This search looks among 14 crystals that contain carbon for a Sommerfeld coefficient of 0.697 mJ/(K²·mol of atoms) within 0.040 mJ/(K²·mol of atoms). Each candidate is calculated in turn with PBEsol+DMFT in w2dynamics. All structures come from an earlier relaxation with r2SCAN. The DMFT results are for the paramagnetic state at 600 K.

From earlier calculations, quasiparticle mass enhancement is already known for each candidate:

```
candidate  structure  mass enhancement
Nb2Mo2CN3       P3m1              1.09
Nb2C           P-31m              1.09
WMoSi2C4        P3m1              1.08
TaNb2MoC2       P3m1              1.07
Ta2NbCN2          Pm              1.02
Ta2VC3         P-3m1              1.14
Hf2TiC3       I4/mmm              1.02
Nb2W2CN3        P3m1              1.06
Nb2WCN2         Amm2              1.06
V2W3C5         P-6m2              1.18
In2Co6CN       Fm-3m              1.99
TiMoSiC3        P3m1              1.13
Nb2C            Pnnm              1.07
GaMo2C           R3m              1.10
```

Guiding the choice is a rule from earlier results for crystals that contain carbon: a larger quasiparticle mass enhancement mostly comes with a larger Sommerfeld coefficient.

The first candidate is WMoSi2C4, with a Sommerfeld coefficient of 1.010 mJ/(K²·mol of atoms).

Since the result is above the target, Ta2NbCN2 is chosen next for its smaller quasiparticle mass enhancement of 1.02. Its result is 0.528 mJ/(K²·mol of atoms).

Too low. Next is Nb2W2CN3, whose quasiparticle mass enhancement of 1.06 is larger, with a result of 0.659 mJ/(K²·mol of atoms).

This crystal is the one that was looked for, and the search ends here.